Using PBE in the unnamed code, we calculate the formation energy of 11 crystals that contain zinc one after another until one reaches -1.886 eV/atom within 0.040 eV/atom. The table below lists the volume per atom of each candidate from earlier calculations.

<table>
<tr><th>candidate</th><th>structure</th><th>volume per atom (Å³)</th></tr>
<tr><td>Zn4Cu4AsP3</td><td>P-43m</td><td>15.78</td></tr>
<tr><td>MgZn2S3</td><td>P3m1</td><td>21.12</td></tr>
<tr><td>Zn3CdTe2Se2</td><td>Fmm2</td><td>27.95</td></tr>
<tr><td>MgZn2Cd3O6</td><td>P3m1</td><td>14.49</td></tr>
<tr><td>ZnCd3Te2Se2</td><td>Fmm2</td><td>31.15</td></tr>
<tr><td>K4ZnBiAs</td><td>R3m</td><td>41.81</td></tr>
<tr><td>ZnPbTeSe</td><td>R3m</td><td>34.91</td></tr>
<tr><td>ZnIn2GeO6</td><td>P-6m2</td><td>12.48</td></tr>
<tr><td>GdZnHgPt</td><td>F-43m</td><td>20.51</td></tr>
<tr><td>MnZn5O6</td><td>Cm</td><td>12.52</td></tr>
<tr><td>HfZnFe2O6</td><td>R3</td><td>11.01</td></tr>
</table>

In earlier results for crystals that contain zinc, the formation energy is mostly higher where the volume per atom is larger. This guides which candidate we examine next.

We start with Zn4Cu4AsP3, whose formation energy comes out at -0.061 eV/atom.

Since the result is too high, the next candidate has a smaller volume per atom. For HfZnFe2O6 (11.01 Å³), we obtain -1.865 eV/atom.

The result identifies this crystal as the one sought.